## Locating the biaxial strain in the (10-10) plane that yields a desired mean nearest-neighbour distance for Ta6CN2 (P312)

Using SIESTA with BLYP, we search for the biaxial strain in the (10-10) plane that brings the mean nearest-neighbour distance of Ta6CN2 (P312) to 2.1625 Å within 0.0020 Å. Calculations are available only at -1.6, -0.8, 0, +0.8 and +1.6 %.

The first run, at 0 %, gives 2.1950 Å. The value obtained so far is too high. It is known that stretching a crystal usually moves its atoms apart, so the search moves to -0.8 % and obtains 2.1799 Å. Linear estimation from the two latest runs gives about -1.72 %. The nearest available setting is -1.6 %, which returns 2.1623 Å. This value falls inside the tolerance, which concludes the search.